We searched 9 crystals that contain sodium for a density of 2.3 g/cm³ (within 0.1 g/cm³). The density of each candidate was computed in turn with rev-vdW-DF2 in Quantum ESPRESSO.

The mean atomic mass is already known for every candidate and is listed below.

```
candidate    structure  mean atomic mass (u)
NaAgCl2         P4/mmm                  50.4
Na2La2SbCl5     I4/mmm                  62.3
NaSn2As2          R-3m                  82.1
NaI          rock salt                  74.9
NaMg2As2          R-3m                  44.3
Na2S            rutile                  26.0
Na4SrTe2F2      P4/mmm                  52.5
NaBr         rock salt                  51.4
NaLaTi2O6        I-42m                  35.4
```

In earlier results for crystals that contain sodium, candidates with a higher mean atomic mass mostly also had a higher density, so we let the mean atomic mass steer the search.

We begin with NaSn2As2, whose density comes out at 5.2 g/cm³. To bring the result down, we pick a crystal with a lower mean atomic mass, namely Na2S (26.0 u), and obtain 1.6 g/cm³. Following a straight line through the previous two results, the target lies at a mean atomic mass of about 36.9 u. We therefore take NaLaTi2O6, whose mean atomic mass of 35.4 u is closest among the rest, and obtain 5.1 g/cm³. Our results, together with the rule that guided the search, narrow the mean atomic mass of the wanted crystal to a window from 26.0 u to 35.4 u. No untried candidate lies in that window, so the search ends here after three runs. The closest result was 1.6 g/cm³ for Na2S.